Target: a mean nearest-neighbour distance of 2.4300 Å, within 0.0300 Å. Candidates: 14 crystals of space group P4_2/mmc. Method: PBEsol in VASP 6.6.1, one crystal per run. We already have the mean atomic mass for all candidates, as listed here.

| candidate | mean atomic mass (u) |
|---|---|
| TaW3 | 183.1 |
| GeH | 36.8 |
| MnNi2Sb | 73.5 |
| ZnO | 40.7 |
| AgSnAs | 100.5 |
| MnPtSb | 123.9 |
| PbS | 119.6 |
| BaSrHfSnO6 | 61.8 |
| MnAlCo2 | 49.9 |
| KSrHfBiO6 | 61.0 |
| AgGeAs | 85.1 |
| AgPbAs | 130.0 |
| NiO | 37.3 |
| InAuPd2 | 131.2 |

For crystals of space group P4_2/mmc, previous results indicate that the mean nearest-neighbour distance mostly rises with the mean atomic mass: a higher mean atomic mass tends to mean a larger mean nearest-neighbour distance. The choice of candidate follows this trend.

We start with MnNi2Sb. It gives 2.5531 Å.

That is above the target, so the next candidate should have a lower mean atomic mass: MnAlCo2, whose mean atomic mass is 49.9 u. It gives 2.4230 Å.

This crystal falls within the tolerance of the target, so the search ends with it.